To find the biaxial strain in the (0001) plane that gives CrSe2 (P6_3/mmc) a band gap of 0.99 eV (within 0.02 eV), I ran VASP with G0W0@PBE at several settings. The structures were relaxed with rev-vdW-DF2 before these calculations. We can only run it at -1, 0, +1 and +2 %.

First I tried 0 %. The result was 0.88 eV. The value was too low. With one point I didn't know the direction, so I tried −1 %. That gave 1.00 eV. This lies within the tolerance of the target. The search took two runs.